**Search over the biaxial strain in the (0001) plane for a target density of GaInO3 (R-3)**

Calculations with PBE in VASP were used to establish the biaxial strain in the (0001) plane at which GaInO3 (R-3) attained a density of 6.546 g/cm³, with a tolerance of 0.010 g/cm³. The grid of settings comprised 0, +1.2, +2.4 and +3.6 % only.

The initial setting was +2.4 %, giving 6.456 g/cm³. Because stretching a crystal usually lowers its density, and the result up to that point was too low, +1.2 % was chosen next. It gave 6.548 g/cm³. The value was within the tolerance, and the search was complete after two runs.